For GaIn3S6 (R3), the share of S replaced by Se is sought at which the mean nearest-neighbour distance equals 2.528 Å, with a tolerance of 0.001 Å. The values are obtained from calculations with PBE in VASP 6.6.1. Calculations can be performed only at the following settings: 0, 33.3, 50, 83.3 and 100 %.

At 100 %, the first run produces a value of 2.668 Å.

A result above the target at the outermost setting leaves only one direction open for the search. The calculation proceeds to 83.3 %, which gives 2.615 Å.

According to a linear estimate from the last two runs, the target lies at about 56 %. The calculation is carried out at 50 %, the nearest available setting, and produces 2.535 Å.

The last step went in the right direction but not far enough. The next run is therefore made at 0 %, further along, and gives 2.525 Å.

The results at 0 % and 50 % fall on either side of the target, so the search continues at 33.3 %, which lies between them. The value obtained is 2.528 Å.

The result is therefore close enough to the target of 2.528 Å, and the search ends after five runs.